**Screening crystals of three elements by density**

Goal: a density of 16.30 g/cm³, within 0.30 g/cm³, among 13 crystals of three elements. The density comes from MACE-MPA-0 calculations in MACE 0.3.16, one candidate at a time. Each candidate's mean atomic mass is already available and appears in the table below.

\begin{tabular}{lrr}
\hline
candidate & structure & mean atomic mass (u) \\
\hline
SrRuSe3 & Imma & 85.1 \\
Mg4CdSe5 & R3m & 60.4 \\
TiSnO3 & Imma & 42.9 \\
Al5P4N & R3m & 27.3 \\
HfSiO4 & P-3m1 & 45.1 \\
Fe3Co2Pt & P4/mmm & 80.1 \\
MgZnS2 & R3m & 38.5 \\
TaW5N6 & C2/m & 98.7 \\
VFe3N & Pm-3m & 46.5 \\
Ta2NbAl9 & Fmmm & 58.1 \\
MoSO6 & P4/mmm & 28.0 \\
AgBiS2 & R-3m & 95.2 \\
TaVC2 & P4/mmm & 64.0 \\
\hline
\end{tabular}

Earlier results for crystals of three elements show that those with a higher mean atomic mass mostly have a higher density. This guides the choice of the next candidate.

1. Starting with HfSiO4, the density is 3.27 g/cm³.
2. The value falls short, so I move to TaW5N6, where the mean atomic mass is higher (98.7 u). It gives 16.18 g/cm³.

With this, the crystal that meets the target of 16.30 g/cm³ is found, and the search ends.